# Searching crystals that contain niobium for the desired density of states near the Fermi level

Among 10 crystals that contain niobium, the one with a density of states near the Fermi level of 0.187 states/eV per atom, within 0.020 states/eV per atom, was sought by calculating one candidate after another with r2SCAN in VASP 6.6.1. Earlier calculations give the mean nearest-neighbour distance of every candidate, and these values are collected in the following table.

\begin{tabular}{lr}
\hline
candidate & mean nearest-neighbour distance (Å) \\
\hline
ZrNb2N3 (Immm) & 2.20 \\
NbAl5Pt2 (I4/mmm) & 2.59 \\
Nb5Ag3 (C2/m) & 2.63 \\
NbCo (WC type) & 2.67 \\
NbAl6Mo2 (C222) & 2.65 \\
NbMoSiC (R3m) & 2.27 \\
Nb3Co3Si2Ge (P-6) & 2.45 \\
K2NbBiO6 (Pmm2) & 2.15 \\
NaNb2BiO6 (Fm-3m) & 2.17 \\
TaNbRe2 (C2/m) & 2.74 \\
\hline
\end{tabular}

Earlier results for crystals that contain niobium show that those with a larger mean nearest-neighbour distance mostly have a higher density of states near the Fermi level, and this guided the choice of candidates.

NaNb2BiO6 is taken first, and its density of states near the Fermi level comes to 0.342 states/eV per atom. Since the result lies above the target, the next candidate has a smaller mean nearest-neighbour distance. It is K2NbBiO6, at 2.15 Å, and it gives 0.192 states/eV per atom. The value is close enough to 0.187 states/eV per atom to identify this crystal as the one sought, after two runs.